Among 12 films that contain manganese, one with a net spin moment per atom of 1.16 μB to within 0.06 μB was sought. Candidates were calculated one at a time with r2SCAN+rVV10 in VASP 6.6.1. Prior to computing the properties, each structure was relaxed with PBEsol. Each candidate's density of states near the Fermi level has been obtained in earlier calculations. The values are summarised in the following table.

| candidate | crystal structure | film | DOS within 0.2 eV of the Fermi level (states/eV per atom) |
|---|---|---|---|
| MnFeNi(110) | I4mm | 6.9 Å | 0.74 |
| MnFeCoNi(110) | Pmm2 | 4.0 Å | 0.70 |
| CaMnSi(100) | P4/nmm | 9.7 Å | 0.62 |
| MnRh(110) | CsCl type | 12.7 Å | 0.83 |
| MnAlFe2(110) | Heusler | 6.0 Å | 0.75 |
| MnFe2Co2(001) | Immm | 12.3 Å | 0.77 |
| LaMnSi2(001) | Cmcm | 4.0 Å | 0.44 |
| MnNi2Sn(110) | Heusler | 8.4 Å | 0.57 |
| MnCdCoSi(110) | P4mm | 3.9 Å | 0.81 |
| MnCo2Sb(110) | Heusler | 4.2 Å | 0.78 |
| MnNi2Sb(110) | Heusler | 4.2 Å | 0.61 |
| MnSi(001) | P2_13 | 8.9 Å | 0.56 |

Among films that contain manganese, a higher density of states near the Fermi level has mostly gone with a larger net spin moment per atom in earlier results, and the choice of candidates follows this trend.

The first candidate is MnFeNi(110), with a calculated net spin moment per atom of 2.38 μB. Too high. A crystal with a lower density of states near the Fermi level is chosen, MnSi(001) (0.56 states/eV per atom), and gives 1.05 μB. A linear estimate from the last two results places the target near a density of states near the Fermi level of 0.57 states/eV per atom, so MnNi2Sn(110), at 0.57 states/eV per atom the closest among those left, is calculated next. It yields 1.15 μB. Hence this crystal is the one being looked for, and no further candidates need to be examined.